The task is to determine at which biaxial strain in the (11-20) plane the mean nearest-neighbour distance of Ti3Ta3Al2C4 (P-3m1) comes to 2.2666 Å within 0.0020 Å. Each run is a MACE-MPA-0 calculation in MACE 0.3.16. Runs are available only at -1.6, -0.8, 0, +0.8 and +1.6 %, and no intermediate settings may be used.

Starting at 0 %, we find 2.2580 Å. At this stage the value is too low. It is known that stretching a crystal usually moves its atoms apart, and so the setting +0.8 % should bring the value closer to the target. The run gives 2.2620 Å.

If the last two results are joined by a straight line, the target falls at about +1.72 %. We calculate at +1.6 %, the available setting nearest to it, and get 2.2660 Å. This falls within the tolerance, and with it the search ends after three runs in all.